The task is to find, among 11 crystals that contain phosphorus, one with a band gap of 1.5 eV, within 0.1 eV. Candidates are calculated one by one with GFN1-xTB in tblite. For each candidate, the volume per atom is known from earlier calculations. The table shows these values.

```
candidate,structure,volume per atom (Å³)
B4P3N,P-43m,10.34
ScB4P5,R3m,13.40
GaB5P3N3,P3m1,10.22
B4As3P,P-43m,12.80
B12Bi2SbAs3P6,Pm,13.67
B4As3P,Cm,12.80
B3AsP2,Imm2,12.33
B5P3N2,Imm2,9.33
B8P7N,P3m1,11.12
InB3P4,P-43m,15.57
GaB5P6,Cm,13.64
```

For crystals that contain phosphorus, volume per atom and band gap mostly move in opposite directions in earlier results. A larger volume per atom thus points to a smaller band gap. This rule is limited to crystals that contain phosphorus.

For the first candidate, B12Bi2SbAs3P6, the band gap is 1.1 eV.

The result is below the target, so we pick a crystal with a smaller volume per atom. This is B4As3P (P-43m), with 12.80 Å³. It yields 1.4 eV.

The result matches the target within the tolerance. The search ends with this crystal after two runs.